The question addressed here is which of 15 crystals that contain platinum reaches a longitudinal speed of sound of 4.19 km/s, with a tolerance of 0.07 km/s. It is answered by calculating the longitudinal speed of sound with PET-OMAD-S in UPET, candidate by candidate. The following table lists the volume per atom of the candidates, taken from previous calculations.

```
candidate	volume per atom (Å³)
ZnAgPt2 (P4/mmm)	14.807
K2PtBr4 (P4/mmm)	33.096
Ta3Pt (Pm-3n)	16.875
Au3Pt (Cu3Au type)	16.371
GaPt6As (P4/mmm)	15.028
Pd3PtAs8 (R-3)	17.936
Pt6BiSb (I4mm)	17.002
MgZnAu2Pt8 (Cm)	15.251
Be5Pt (F-43m)	8.748
PdPtPbSb (P3m1)	20.985
HfPt (Cmcm)	18.274
Cd8CuPt3 (Pm-3m)	20.796
PtGe (zinc blende)	21.259
PdPtGe (Pm)	14.910
ZnPt (P4/mmm)	13.940
```

Earlier results for crystals that contain platinum show that those with a larger volume per atom mostly have a lower longitudinal speed of sound. This trend guides the choice of the next candidate. The initial calculation, for GaPt6As, returns 3.97 km/s. Too low. The search turns to ZnPt, whose volume per atom of 13.940 Å³ is smaller, and finds 4.22 km/s. This crystal therefore meets the target of 4.19 km/s within the tolerance and is the one sought.